The aim is to find, among 9 crystals that contain arsenic, one whose band gap is 0.993 eV within 0.050 eV. Candidates are done one at a time, with TASK in GPAW. The structures were relaxed with r2SCAN before these calculations. Known beforehand is the mean atomic mass of every candidate:

| candidate | mean atomic mass (u) |
|---|---|
| Al3AsP2 (Imm2) | 36.30 |
| Al3InAs2P2 (Pmm2) | 50.94 |
| SrAs2C (R-3m) | 62.37 |
| Ga3AsP2 (Imm2) | 57.67 |
| Ga2AsP (Cm) | 61.34 |
| Al2GaAs3 (P3m1) | 58.08 |
| MgHgPb2As4 (I-4) | 117.37 |
| In3AsP2 (Imm2) | 80.22 |
| Ga3In2As5 (Imm2) | 81.34 |

Among crystals that contain arsenic, those with a higher mean atomic mass mostly have a smaller band gap. Earlier results show this. The search uses it.

1. First comes SrAs2C, with a band gap of 1.485 eV.
2. Since this exceeds the target, the search moves to a higher mean atomic mass. In3AsP2 has 80.22 u and gives 1.334 eV.
3. The value is too high. So the next pick is Ga3In2As5, whose mean atomic mass is higher, at 81.34 u. It gives 1.006 eV.

This crystal meets the target of 0.993 eV. The search stops here.